### Lattice parameter a of BaZr3O6 (R32) as a function of pressure

At what pressure does the lattice parameter a of BaZr3O6 (R32) reach 5.7978 Å, within 0.0040 Å? Calculations with PET-MAD-S 1.6+D3(BJ) in UPET answer this. Each run must use one of the listed settings. These are 0, 5, 10 and 15 GPa.

We start at 0 GPa. The result is 5.8502 Å. Our value is too high. Because pressure usually shortens the lattice parameters, the search moves toward 5 GPa. That run gives 5.8202 Å.

A straight line through the last two runs reaches the target near 8.7 GPa. The closest available setting is 10 GPa. It gives 5.7955 Å. This is within the tolerance. The search ends.